## Locating the strain along [001] under uniaxial stress at which Th2CeO6 (Immm) reached the desired uniaxial stress

Calculations with r2SCAN in the unnamed code were made to find at which strain along [001] under uniaxial stress the uniaxial stress of Th2CeO6 (Immm) would come to 1.707 GPa, with a tolerance of 0.300 GPa. Calculations could be performed at -1.6, -0.8, +0.8 and +1.6 %, and at these settings alone.

A first run was made at +1.6 %. It gave 3.321 GPa.

So far the result had been too high. It is known that more stretching needs more tensile stress. The search therefore moved to +0.8 %, and this gave 1.780 GPa. Since the value was within the tolerance, the search concluded, having required two runs in all.